Finding the biaxial strain in the (11-20) plane at which K2TaNbO6 (R3m) reaches a given volume per atom

We wish to determine the biaxial strain in the (11-20) plane for which K2TaNbO6 (R3m) has a volume per atom of 12.33 Å³, allowing a tolerance of 0.04 Å³. Each trial is a calculation with r2SCAN, carried out in VASP. The search is restricted to the settings at which runs can be performed, namely -4.5, -3, -1.5 and 0 %.

The calculation at 0 %, our starting point, gives 12.87 Å³. As the value found so far is too high and stretching a crystal usually gives it more volume, the search continues with −3 %. The result at this setting is 12.36 Å³. This value is close enough to 12.33 Å³, and the search is complete after two runs.